### Crystals that contain oxygen: selection by density

For 13 crystals that contain oxygen, the question is which one reaches a density of 10.55 g/cm³ within 0.30 g/cm³. One candidate after another is calculated with r2SCAN, using the unnamed plane-wave code. Listed below is the mean atomic mass of each candidate, known before the search.

```
candidate         structure  mean atomic mass (u)
Ge2Sn3O10              Cmmm                  44.1
NbSn2BiO6              Amm2                  63.5
NaCoO2                 R-3m                  28.5
PbSeO                 P2_13                 100.7
ZnAl2SiO6            P4/mmm                  24.3
HfO2               P4_2/nmc                  70.2
ZrHfGe2O6              Pmm2                  51.1
HgReO3     cubic perovskite                  87.0
BaW2O6                 C2/m                  66.8
HfGeO4                P-3m1                  52.5
AlInO3               I4/mcm                  38.0
BaSrO4                 I422                  48.2
AlWO4                  Cmmm                  45.8
```

Previous results show a trend within crystals that contain oxygen: a higher mean atomic mass mostly goes with a higher density. The search uses this to choose.

Calculation begins with ZrHfGe2O6, which gives 6.12 g/cm³. Since the result falls short of the target, the next candidate is HgReO3, with a higher mean atomic mass of 87.0 u. Its result is 12.05 g/cm³. A linear estimate puts the target at a mean atomic mass of about 77.9 u. Of the remaining crystals, HfO2 is nearest, at 70.2 u, and it yields 10.50 g/cm³. That crystal meets the target of 10.55 g/cm³, and the search stops here.